Question: which strain along [001] under uniaxial stress brings the volume per atom of BiSb3Te5Se (R3m) to 31.06 Å³, within 0.02 Å³? Method: PBE+D3(BJ) in the unnamed plane-wave code. Only -1.5, -0.75, 0, +0.75 and +1.5 % can be used as settings.

First run: 31.26 Å³ at +1.5 %. So far the result is too high. Since stretching a crystal usually gives it more volume, the search moves to +0.75 %. The value there is 31.13 Å³. By a straight line through the last two results, the target lies at about +0.35 %. 0 % is the nearest setting that can be used. It gives 31.05 Å³. This is within the tolerance of the target. The search ends.